The aim is to find the biaxial strain in the (0001) plane at which the Fermi velocity of IrSn (NiAs type) reaches 8.69 ×10⁵ m/s, to within 0.05 ×10⁵ m/s. This is determined from calculations with r2SCAN in the unnamed code. The settings open to calculation are limited to -1.6, -0.8, 0, +0.8 and +1.6 %.

A first run at 0 % yields 8.49 ×10⁵ m/s. Too low, but with only one point the direction is unclear. A second run at +0.8 % gives 8.21 ×10⁵ m/s.

The last two runs, joined by a straight line, reach the target at approximately -0.57 %. The next run is therefore at -0.8 %, which gives 8.69 ×10⁵ m/s. This meets the target within the tolerance, so the search is complete after three runs.

The table below gives every run, in chronological order.

| strain (%) | mean Fermi velocity (×10⁵ m/s) |
|---|---|
| 0 | 8.49 |
| 0.8 | 8.21 |
| -0.8 | 8.69 |